This part of the work searches over thickness of a film with (110) faces for Ti4CN3 (P4/mmm) until its work function matches 2.740 eV to within 0.010 eV, using r2SCAN calculations in VASP. For the geometry, we relied on structures relaxed earlier with PBEsol. Only 4.2, 6.3, 8.5 and 10.6 Å are open to us as settings for the runs.

The first run, at 6.3 Å, gives 3.014 eV. That is too high, and one run doesn't tell us which way to go, so we tried 10.6 Å next. It gives 3.040 eV.

The last step took us further from the target, so we tried 4.2 Å on the opposite side. The result is 2.744 eV. This meets the target of 2.740 eV within the tolerance, and the search is finished.